**Finding the biaxial strain in the (001) plane that gives Ba2HfTiO6 (P4/mmm) a chosen band gap**

The aim is to find the biaxial strain in the (001) plane that brings the band gap of Ba2HfTiO6 (P4/mmm) to 2.223 eV, to within 0.006 eV. Calculations use r2SCAN in the unnamed plane-wave code. Any run has to use one of -1.5, -0.75, 0, +0.75 and +1.5 %.

We start at -0.75 % and obtain 2.256 eV.

The value is above the target. With only one point, the direction is unclear, so we try 0 % and get 2.220 eV.

That is close enough to the target of 2.223 eV, and the search stops here.